We search for the strain along [100] under uniaxial stress that brings the minimum direct gap of In2CuAuO4 (C2/m) to 0.330 eV, allowing 0.007 eV, using PBEsol in VASP. Runs are possible only at -2.4, -1.6, -0.8 and 0 %, so the answer is limited to these settings.

The search begins at −2.4 %, which gives 0.415 eV.
Run one was made at the edge of the available settings. Its value was too high, which leaves settings on one side only. Setting −0.8 % comes next and gives 0.345 eV.
Right direction, not far enough: we move on to 0 % and obtain 0.310 eV.
No setting meets the tolerance. The target of 0.330 eV lies between the results for −0.8 % and 0 %, which are neighbouring settings, but neither is close enough. The nearer one is −0.8 %, with 0.345 eV. A straight line between the two results reaches the target at about −0.46 %.

Every run described above appears in the following table, in order of execution.

| strain (%) | minimum direct gap (eV) |
|---|---|
| −2.4 | 0.415 |
| −0.8 | 0.345 |
| 0 | 0.310 |